Which of 9 crystals that contain platinum has a formation energy of -0.2336 eV/atom, within 0.0200 eV/atom? The formation energy is calculated for one candidate at a time with rev-vdW-DF2 in VASP.

The mean atomic mass is available for all candidates before the search. The list follows.

| candidate | mean atomic mass (u) |
|---|---|
| HfPt2SnS8 (P2/m) | 79 |
| NbPtSe4 (P2_1/m) | 101 |
| PtWTe4 (P2/m) | 148 |
| PtO2 (CdI2 type) | 76 |
| Pt2SnSe3S3 (P3m1) | 94 |
| Pt8Te3Se5 (Cm) | 146 |
| Pt3TeSe4S (Cm) | 118 |
| ZrVPtSe6 (P3m1) | 90 |
| PtSnS4 (C2/m) | 74 |

Earlier results for crystals that contain platinum show that a higher mean atomic mass mostly goes with a higher formation energy. This guides the choice of candidates.

The search starts with ZrVPtSe6. The result is -0.7755 eV/atom. This is too low. A crystal with a higher mean atomic mass is next: PtWTe4, with 148 u. It gives -0.0169 eV/atom. This is too high. A crystal with a lower mean atomic mass is next: Pt3TeSe4S, with 118 u. It gives -0.3755 eV/atom. Too low. Pt8Te3Se5 is chosen next for its higher mean atomic mass of 146 u. The result is -0.2838 eV/atom. Search closed without a match after four runs. The results so far and the search rule put the wanted mean atomic mass between 146 u and 148 u. No untried candidate has a mean atomic mass in that interval. The closest result was that of Pt8Te3Se5, at -0.2838 eV/atom.